Finding the biaxial strain in its plane that gives SnSe (single layer) a target ionisation energy

The search looks for the biaxial strain in its plane that brings the ionisation energy of SnSe (single layer) to 4.438 eV within 0.020 eV, using PBE calculations in GPAW. The available settings are 0, +0.75, +1.5 and +2.25 %. Runs at other settings are not possible.

Run 1 at 0 %: 4.330 eV. The value from the first run, made at an end of the range, is too low. The settings left all lie on one side. The next run uses +1.5 % and yields 4.537 eV. Drawing a straight line through the last two runs puts the target at about +0.78 %. The run at +0.75 %, nearest to it, gives 4.435 eV. That is close enough to 4.438 eV, and no further runs are made.